Search among point defects in crystals that contain nitrogen for a given defect formation energy

Among 10 point defects in crystals that contain nitrogen, one with a defect formation energy of 2.22 eV within 0.10 eV is sought. r2SCAN calculations in the unnamed code, one candidate at a time.

Earlier calculations give the outward shift of the neighbours of each candidate:

| candidate | crystal structure | defect | mean outward shift of neighbours (Å) |
|---|---|---|---|
| Zr5HfN6 | P2/m | N vacancy (site 4 of 4), cell of 23 atoms | 0.045 |
| Nb2CN | Pmm2 | C-on-N antisite, cell of 32 atoms | -0.002 |
| MoN | P6_3/mmc | Mo vacancy (site 1 of 2), cell of 31 atoms | 0.050 |
| HfTaNb4N6 | Amm2 | N vacancy (next to 1 Hf, 3 Nb and 2 Ta), cell of 23 atoms | 0.006 |
| NbWCN | Pmm2 | C-on-N antisite, cell of 32 atoms | -0.004 |
| HfTi2NbN4 | C2/m | N vacancy (next to 2 Hf, 1 Nb and 3 Ti), cell of 31 atoms | 0.052 |
| ZrSi2Ge2SnN8 | Pm | Si-on-Ge antisite (site 2 of 2), cell of 28 atoms | -0.082 |
| GaN | zinc blende | Ga vacancy, cell of 31 atoms | 0.186 |
| Ta2W2CN3 | Cmm2 | W-on-Ta antisite, cell of 32 atoms | -0.014 |
| TaNbCN | Pmm2 | Ta vacancy (next to 4 C and 2 N), cell of 31 atoms | 0.153 |

Previous results for point defects in crystals that contain nitrogen mostly pair a larger outward shift of the neighbours with a higher defect formation energy, and candidates are chosen accordingly.

The first candidate, the N vacancy in HfTaNb4N6, gives 3.00 eV.

Above the target, so a smaller outward shift of the neighbours is tried next. The W-on-Ta antisite in Ta2W2CN3, at -0.014 Å, gives 2.00 eV.

Linear estimate for outward shift of the neighbours: about -0.010 Å. Next the C-on-N antisite in NbWCN, the nearest remaining at -0.004 Å: 1.25 eV.

For the C-on-N antisite in NbWCN the value went the wrong way, so outward shift of the neighbours is not the only factor. Continuing. Since the target is undershot, the next candidate is the C-on-N antisite in Nb2CN, whose outward shift of the neighbours is larger at -0.002 Å, and it returns 2.26 eV.

Match found after four runs: this crystal meets 2.22 eV within tolerance.